The task was to determine the strain along [001] under uniaxial stress that brings the uniaxial stress of AlN (zinc blende) to 2.366 GPa within 0.200 GPa. I used MEAM in LAMMPS 22 Jul 2025 for this. The calculations can only be carried out at -2, -1, +1 and +2 %, so the answer is limited to these settings.

At −1 %, the first calculation gave −1.017 GPa. It is known that more stretching needs more tensile stress. As the value was too low, the next run used +2 %, and the result was 2.361 GPa. As this is within the tolerance, no further runs were needed. The search took two runs in total.